### Setting the elastic constant C12 of InAg3 (Cu3Au type) by adjustment of the pressure

To find the pressure that brings the elastic constant C12 of InAg3 (Cu3Au type) to 121 GPa within 2 GPa, a series of PBEsol calculations was run in VASP 6.6.1. Calculations are, however, available only at 0, 2.5, 5 and 7.5 GPa, so the answer must be drawn from these settings alone.

A first calculation at 0 GPa produces 96 GPa. At the extreme setting tried first, the value came out too low. This leaves only the settings on one side of it, and of these 2.5 GPa is the next to be tried, yielding 109 GPa. On a linear estimate, the target should be met at approximately 4.8 GPa. The closest setting on offer is 5 GPa, and there the result is 122 GPa. The result lies within the tolerance, so no further runs are needed.